# Finding the strain along [0001] under uniaxial stress that gives In4Ni5Cu3 (P3m1) a chosen uniaxial stress

Which strain along [0001] under uniaxial stress gives In4Ni5Cu3 (P3m1) a uniaxial stress of 1.03 GPa, to within 0.20 GPa? SevenNet-0 runs in SevenNet 0.13.0 settle this. Only the settings -2, -1, +1 and +2 % are available for runs.

The search starts at −2 %, which gives −2.63 GPa. So far the value is too low, and more stretching needs more tensile stress. Hence the next run uses −1 %. Result: −1.17 GPa. By a straight line through the last two points, the target lies at about +0.5 %. +1 % is nearest and gives 0.95 GPa. This matches the target of 1.03 GPa within the tolerance, so the search ends after three runs.